# Tuning the density of HfW2MoN4 (P-3m1) by biaxial strain in the (10-10) plane

Which biaxial strain in the (10-10) plane gives HfW2MoN4 (P-3m1) a density of 13.513 g/cm³, within 0.030 g/cm³? Runs with MACE-MPA-0 in MACE settle it. Runs are possible only at the following settings: -1.5, 0, +1.5 and +3 %.

The search starts at 0 %, with a result of 13.736 g/cm³. The value so far is too high. Since stretching a crystal usually lowers its density, the next setting is +3 %. It gives 13.240 g/cm³. A straight line through the two latest runs points to about +1.3 %. The run at +1.5 %, closest to it, gives 13.497 g/cm³. The result lies within the tolerance, so no further run is needed.